Calculations with PBEsol, run in GPAW, can tell us at which biaxial strain in the (001) plane the band gap of SiGeO4 (P2_1/c) comes to 2.575 eV, within a tolerance of 0.020 eV. Before these calculations, each structure was relaxed with another method, r2SCAN. It helps to keep in mind that the calculations cover just 0, +0.75, +1.5 and +2.25 %, and nothing beyond these settings.

At 0 %, the starting point, the result is 2.888 eV. The first run already used a setting at one end of the available range, and its result came out too high. That leaves only settings on one side to try, so the next run uses +1.5 %. It gives 2.672 eV.

A straight line through the last two runs reaches the target at about +2.17 %. The nearest available setting is +2.25 %, which gives 2.573 eV. This result is within the tolerance, which brings the search to an end.